For InSe (R3m), the aim is a band gap of 0.83 eV, within 0.01 eV. The question is what pressure gets there, and r2SCAN+rVV10 calculations in VASP answer it. Structural relaxation was done beforehand, with r2SCAN+D3(BJ). Not every setting is open to calculation. Runs can be carried out at 0, 2, 4 and 6 GPa only.

To begin with, a calculation at 0 GPa yields 0.79 eV. A shortfall at the very edge of the range tells us where not to look. The search therefore continues on the one remaining side with 4 GPa, which returns 0.94 eV. A linear estimate puts the target at about 1.1 GPa. With 2 GPa as the closest available setting, the calculation returns 0.83 eV. That is within the tolerance, so the search ends after three runs.